The question here is at which pressure the band gap of H5C5N3O (P-1) reaches 4.323 eV, within 0.030 eV. We'll answer it with revPBE0 calculations in VASP. The structures themselves were relaxed beforehand with r2SCAN+D3(BJ). The runs are limited to 0, 2, 4, 6 and 8 GPa, with nothing in between.

First try: 4 GPa, which gives 4.165 eV. We're under the target. To see which way things go, we try 0 GPa, and that gives 4.552 eV.

If you draw a straight line through the last two points, it reaches the target near 2.4 GPa. So we go to 2 GPa, the closest available, and get 4.326 eV. That's on target: 2 GPa gives 4.326 eV, and it took three runs in total.